To find the shear strain ε_xy at which AlN (zinc blende) attains a minimum direct gap of 3.77 eV, within 0.01 eV, we performed a series of PBE calculations with the unnamed code. Since runs are possible only at 0, +0.29, +0.57, +0.86, +1.14, +1.43, +1.71 and +2 %, the answer is restricted to these values.

We began at 0 %, where the calculation yields 3.98 eV. With the first run at the edge of the range giving too high a value, the search could continue in one direction only, and the run at +1.14 % then gave 3.87 eV.

From a linear estimate through the previous two runs, the target should lie at about +2.18 %. The closest setting that can be used is +2 %, and it gives 3.77 eV. This is close enough to the target of 3.77 eV to fall within the tolerance, which ended the search.